Tuning KNaGeAs2 (C2) to a wanted density by varying the share of Ge replaced by Si

To find the share of Ge replaced by Si that brings the density of KNaGeAs2 (C2) to 3.41 g/cm³ (within 0.02 g/cm³), I ran a series of PET-OMAD-S calculations with UPET. The choice is limited to 0, 25, 50, 75 and 100 %, so any answer has to be one of those.

The run at 75 % is the starting point, and it yields 3.09 g/cm³. Too low, but a single run doesn't show the trend. A second run at 50 % gives 3.19 g/cm³. That step went the right way but not far enough, so the next run is further on, at 25 %. It gives 3.30 g/cm³. The last step helped but fell short, so the next run goes further, to 0 %. The result is 3.40 g/cm³. That is within the tolerance, so the search stops here.